# Finding the biaxial strain in the (0001) plane that gives VN (NiAs type) a chosen volume per atom

At which biaxial strain in the (0001) plane does the volume per atom of VN (NiAs type) equal 8.439 Å³, within 0.010 Å³? Calculations with PBE in CP2K 2026.2 settle it. Settings are fixed in advance. They are -1, -0.5, 0, +0.5 and +1 %, and runs are possible at these only.

The first run is at -0.5 %. It gives 8.508 Å³.

So far the result is too high. Since stretching a crystal usually gives it more volume, the search moves to -1 %. That run gives 8.441 Å³.

The result meets the target of 8.439 Å³ within the tolerance. The search stops after two runs.